Which of 9 crystals of space group P6_3/mmc has a minimum optical phonon frequency of 54.11 cm⁻¹, within a tolerance of 3.00 cm⁻¹? To answer this, the minimum optical phonon frequency is computed for each candidate in turn with AM05 in SIESTA.

Previous calculations have established the volume per atom of each candidate, and these values are summarized in the table.

```
candidate  volume per atom (Å³)
Ge                        23.50
Cu                        11.16
CaCuSb                    22.80
CaCuAs                    19.63
Mg2PtSn                   19.64
GaCuO2                    11.06
CaCuP                     18.08
Rh                        13.53
TiMoN2                     9.63
```

In crystals of space group P6_3/mmc, a larger volume per atom has usually been associated with a lower minimum optical phonon frequency. This observation, limited to crystals of space group P6_3/mmc, guides the order in which candidates are examined.

1. The initial candidate, CaCuSb, gives a value of 24.56 cm⁻¹.
2. Since the value falls short of the target, the search turns to a crystal with a smaller volume per atom, namely CaCuP (18.08 Å³). The result is 105.97 cm⁻¹.
3. A linear estimate based on the last two calculations gives a volume per atom of approximately 21.09 Å³. The search continues with Mg2PtSn, whose volume per atom of 19.64 Å³ is the nearest available, and obtains 54.42 cm⁻¹.

The result matches the target of 54.11 cm⁻¹, so this crystal is the one sought, found after three runs.